For SrCa5Li3Pt3 (Cm), the pressure is sought at which the lattice parameter b equals 12.75 Å to within 0.01 Å. The calculations employ r2SCAN and were run in the unnamed code. Runs are possible at 0, 0.5, 1 and 2 GPa and at no other settings.

The initial run was made at 0 GPa and produced 12.84 Å. The value obtained so far is too high. Since pressure usually shortens the lattice parameters, the next run was made at 0.5 GPa, which gives 12.79 Å. On a straight-line estimate through the last two results, the target lies at about 0.90 GPa. The next run was therefore made at 1 GPa, the nearest possible setting, and gave 12.74 Å. The tolerance is met, and the search is accordingly closed.

The runs described above are listed below in the order in which they were carried out.

```
pressure (GPa)  b (Å)
0               12.84
0.5             12.79
1               12.74
```